# Using the share of Cu replaced by Ag to bring the density of states near the Fermi level of Co3Cu3Sn2 (Pmm2) to a chosen value

We wanted to find the share of Cu replaced by Ag at which Co3Cu3Sn2 (Pmm2) had a density of states near the Fermi level of 1.01 states/eV per atom, give or take 0.01 states/eV per atom. For that we ran PBEsol in VASP 6.6.1. Only the settings 0, 33.3, 66.7 and 100 % are admissible for the calculations.

To begin with we ran at 66.7 %, and the result was 0.96 states/eV per atom. That was too low, and from one run we could not tell which way to move, so we ran a second one at 100 %. It gave 1.01 states/eV per atom. With 1.01 states/eV per atom at 100 %, the target was met. That took two runs in total.